### Setting the lattice parameter c of Mg (hcp) by varying the pressure

The aim is a lattice parameter c of 4.95 Å for Mg (hcp), within 0.01 Å. The pressure required is searched for with MEAM in LAMMPS. Calculations are available for 0, 2, 4 and 8 GPa only.

The search is started at 2 GPa, which gives 5.12 Å. So far the value is too high. 4 GPa is tried next, since pressure usually shortens the lattice parameters. It gives 5.05 Å. The target is estimated at about 6.9 GPa by a straight line through the last two points. A run at 8 GPa, the nearest available setting, gives 4.95 Å. The target of 4.95 Å is met within the tolerance, and the search is stopped.